## Progress report: searching crystals that contain aluminium for a chosen band gap

Using PBE in GPAW 26.7.0, we calculate the band gap of 11 crystals that contain aluminium one at a time until we find one at 3.00 eV, within 0.10 eV. The crystal structures were relaxed beforehand with LDA, a different method from the one used for these values. To guide the choice, the table gives the mean atomic mass of every candidate, which we already have.

| candidate | structure | mean atomic mass (u) |
|---|---|---|
| AlGa3SbN3 | P3m1 | 49.99 |
| YAlO3 | R-3 | 32.78 |
| Mn2Al2SnPb | P4mm | 81.62 |
| Al2CdS4 | I-4 | 42.09 |
| LaAl2BiO6 | R32 | 49.78 |
| Al2CuRu | P4/mmm | 54.64 |
| AlIn5Sb5As | Cm | 107.07 |
| AlIn5Sb5P | Cm | 103.40 |
| GaAlSb2 | P-4m2 | 85.06 |
| GaAlSb2 | F-43m | 85.06 |
| GaAlN2 | Pmc2_1 | 31.18 |

For crystals that contain aluminium, previous results suggest that the mean atomic mass and the band gap tend to move in opposite directions: a higher mean atomic mass mostly means a smaller band gap. The search makes use of this.

1. For the first candidate, Al2CuRu, the result is 0.00 eV.
2. This falls short of the target. A candidate with a lower mean atomic mass is needed, and GaAlN2, with a mean atomic mass of 31.18 u, gives 2.99 eV.

This crystal is the one we were looking for, so the search stops here.